**GaAs (zinc blende): density controlled by biaxial strain in the (001) plane**

To locate the biaxial strain in the (001) plane that brings the density of GaAs (zinc blende) to 5.325 g/cm³ (tolerance 0.010 g/cm³), we carried out a series of Tersoff calculations with LAMMPS 22 Jul 2025. Calculations are available only at the following settings: 0, +1.5, +3 and +4.5 %.

At +4.5 %, the calculation gives 5.058 g/cm³. Because stretching a crystal usually lowers its density, a value that is too low indicates on which side the target lies. The next run was therefore made at +1.5 % and yielded 5.225 g/cm³. Drawing a straight line through the two most recent runs gives an estimate of about −0.3 %. The nearest setting available is 0 %, which yields 5.319 g/cm³. The tolerance is thus satisfied, and the search terminates after three runs.

The table below summarizes all runs described above, in chronological order.

```
strain (%)  density (g/cm³)
4.5                   5.058
1.5                   5.225
0                     5.319
```